Target: an effective electron mass of 0.31 mₑ ± 0.03 mₑ, sought among 14 crystals that contain arsenic. Each candidate is a separate PBEsol calculation in VASP 6.6.1. For each candidate, the minimum direct gap is already known from earlier calculations and is given here.

| candidate | structure | minimum direct gap (eV) |
|---|---|---|
| Al4AsP3 | P-43m | 1.15 |
| Ga5As3P2 | R3m | 0.83 |
| NbZn2AsO7 | C2/m | 3.04 |
| B6Sb5As | Cm | 1.04 |
| Al4As3P | P3m1 | 1.72 |
| Ga5BAs6 | Pmm2 | 0.51 |
| AgAsF4 | Cmmm | 1.89 |
| GaAl3As4 | P3m1 | 1.05 |
| Ga3AlAs4 | I-42m | 0.78 |
| GaAsO3 | R3m | 3.34 |
| Zn3As2S2Cl8 | C2/m | 2.41 |
| SiAs2O7 | P6_3/m | 3.13 |
| In6AsP5 | P-4m2 | 0.38 |
| Al2SbAs | Cm | 0.56 |

For crystals that contain arsenic, earlier results link a larger minimum direct gap to a larger effective electron mass in most cases, so candidates were chosen with this in mind. A first calculation for GaAsO3 returns 0.36 mₑ. To bring the value down, a candidate with a smaller minimum direct gap is needed. SiAs2O7, whose minimum direct gap is 3.13 eV, gives 0.54 mₑ. SiAs2O7 did not follow the expected tendency and moved away from the target, so minimum direct gap is only a partial guide. Further candidates follow. With the result too high, the next choice is Zn3As2S2Cl8, which has a smaller minimum direct gap (2.41 eV). The calculation gives 1.62 mₑ. The rule of thumb fails for Zn3As2S2Cl8: its result is further from the target than before. Minimum direct gap therefore cannot be the only factor, and the search continues. To bring the value down, a candidate with a smaller minimum direct gap is needed. In6AsP5, whose minimum direct gap is 0.38 eV, gives 0.03 mₑ. Draw a straight line through the last two results. It reaches the target near a minimum direct gap of 0.74 eV. The closest remaining candidate is Ga3AlAs4 (0.78 eV), and it gives 0.05 mₑ. The value is below the target, so Al4AsP3 is chosen for its larger minimum direct gap of 1.15 eV. Its result is 0.29 mₑ. As this is close enough to the target of 0.31 mₑ, no further crystals were examined.